The aim is to find the pressure at which the lattice parameter a of Y5Ge3 (P6_3/mcm) reaches 8.4046 Å, within 0.0080 Å. This is determined by a series of r2SCAN calculations in VASP. Calculations are available only at the following settings: 0, 1.5, 3 and 6 GPa.

The initial setting is 1.5 GPa. This gives 8.4483 Å. The result up to this point is too high. Given that pressure usually shortens the lattice parameters, the setting 6 GPa is examined next. It gives 8.3312 Å.

The last two results, joined by a straight line, point to about 3.2 GPa. Calculation at the nearest available setting, 3 GPa, returns 8.4066 Å. This value satisfies the tolerance, and the search therefore ends.